The goal is a longitudinal speed of sound of 7.0 km/s, within 0.2 km/s, among 11 crystals of four elements. Each candidate is calculated in turn, using PET-MAD-S 1.6 in UPET. The table below lists the mean nearest-neighbour distance for each candidate, as known from earlier calculations.

```
candidate    structure  mean nearest-neighbour distance (Å)
Ca3ZrHf2N6        C2/m                                2.294
BaZnPdSb2       P4/nmm                                2.918
Mg4Te2SeS           Pm                                2.581
Ti2VCN2           C2/m                                2.088
B4SbAsP2            Cm                                2.006
ZrCu2WO6           R-3                                1.959
GaIn2SbAs2       I-4m2                                2.605
Hf3Nb5C7N         Amm2                                2.238
Al2Ga2InAs5       Imm2                                2.479
SrPd2GeAs         I4mm                                2.691
Ti4WC2N3           R3m                                2.124
```

The choice is guided by earlier results for crystals of four elements: where the mean nearest-neighbour distance is larger, the longitudinal speed of sound is mostly lower. Starting from Mg4Te2SeS, the calculated longitudinal speed of sound is 4.3 km/s. Too low. Moving to a smaller mean nearest-neighbour distance, we try Ti4WC2N3 (2.124 Å) and get 7.8 km/s. A straight line through the last two results puts the target at a mean nearest-neighbour distance of about 2.228 Å. Of the candidates left, Hf3Nb5C7N comes nearest with 2.238 Å, and it gives 7.1 km/s. With this result, the crystal that was looked for is found after three runs.